**Finding a crystal with a set band gap among crystals that contain calcium**

I searched 14 crystals that contain calcium for one with a band gap of 2.336 eV, allowing 0.200 eV either way. The band gap of each candidate came from a separate rSCAN calculation in VASP 6.6.1. The crystal structures themselves had been relaxed beforehand with a different method, PBE.

What we did know from the start is the mean atomic mass of each crystal:

| candidate | structure | mean atomic mass (u) |
|---|---|---|
| CaZrAl2O6 | R32 | 28.13 |
| Ca4LiGaAs4 | Cm | 53.67 |
| CaSO4 | Pmn2_1 | 22.69 |
| CaHfAu8Sb4 | C2/m | 162.95 |
| CaMnN2 | P6_3/mmc | 30.76 |
| Ca2N | R-3m | 31.39 |
| CaPd2As2 | I4/mmm | 80.55 |
| SrCaCu2Bi4 | P4mm | 136.34 |
| CaZrAl2O6 | P4/mmm | 28.13 |
| CaSnO3 | cubic perovskite | 41.36 |
| CaPdSO | Pmmm | 48.64 |
| Ca2TiMoO6 | I4/m | 32.00 |
| CaFe4HgO8 | R3m | 42.29 |
| CaZrNb2O8 | C2 | 37.09 |

Earlier results for crystals that contain calcium show that those with a higher mean atomic mass mostly have a smaller band gap. That gives a sensible way to choose which candidate to try. I started with CaZrAl2O6 (R32), which gives 4.148 eV. The value is too high. Going to a higher mean atomic mass leads to Ca4LiGaAs4 at 53.67 u, which gives 0.512 eV. The last two results, joined by a straight line, reach the target at a mean atomic mass near 40.86 u. CaSnO3 is the nearest remaining candidate, at 41.36 u, and comes out at 2.095 eV. Drawing a straight line through the last two points, the target should lie near a mean atomic mass of 39.49 u. The closest remaining candidate is CaZrNb2O8 at 37.09 u, which gives 3.601 eV. So the search ends here with no hit. It is worth seeing how that conclusion is reached. The results and the guiding rule together say the wanted crystal should have a mean atomic mass between 37.09 u and 41.36 u, and when I checked the candidates we had not run yet, none of them fell between those values. The closest result was CaSnO3's, at 2.095 eV.